The question here is at which share of As replaced by P the maximum zone-centre vibration frequency of AlInAs2 (P-4m2) comes to 355.28 cm⁻¹, to within 3.00 cm⁻¹. Calculations with r2SCAN+D3(BJ)-ATM in the unnamed plane-wave code are used to find it. We are restricted here to a fixed set of settings, namely 0, 25, 50, 75 and 100 %.

We start with 50 % and obtain 406.60 cm⁻¹. We are too high so far, but one point alone does not show the direction. A run at 0 % gives 355.07 cm⁻¹. That lies close enough to the target of 355.28 cm⁻¹, and the search is complete after two runs. To hit 355.28 cm⁻¹ exactly, interpolation between the runs suggests a setting of about 0.2 %.